Search for a prescribed effective electron mass among crystals that contain zinc

Using VASP with PBEsol, we screen 17 crystals that contain zinc one by one for an effective electron mass of 0.55 mₑ within 0.02 mₑ. Each candidate's band gap, taken from earlier calculations, is listed in the table.

```
candidate	structure	band gap (eV)
Mg2Zn2Te3S	Pm	0.52
Mg3ZnF8	Immm	5.36
ZnHgSnSe2S2	C2	0.84
MgZn2Cd3O6	Cm	0.44
MgZn3Cd2O6	R3	0.61
NbZn2BiN4	Pm	0.81
Zn2Cd2TeSeS2	P-42_1m	0.79
Hf2ZnO5	Cmcm	3.94
Zn2GePbO6	R3	0.32
ZnSiAs2	I-42d	1.03
Mg2ZnCdO4	Cm	0.68
ZnSnO2	Pmmn	0.43
MgZn3Cd2S6	P31m	1.74
ZnTe	P6_222	0.45
CaZn2SeS2	P3m1	1.57
Mg2ZnCdTe4	Cm	1.38
ZnSnAsP	P-4	0.31
```

Guided by earlier results, in which crystals that contain zinc with a larger band gap mostly show a larger effective electron mass, the search proceeds accordingly.

We start with ZnTe, whose effective electron mass comes out as 0.05 mₑ.

Too low. A larger band gap is needed, so Hf2ZnO5 (band gap 3.94 eV) is calculated, giving 0.48 mₑ.

The value is too low. Mg3ZnF8, with a larger band gap (5.36 eV), gives 0.54 mₑ.

This is the crystal sought, found after three runs.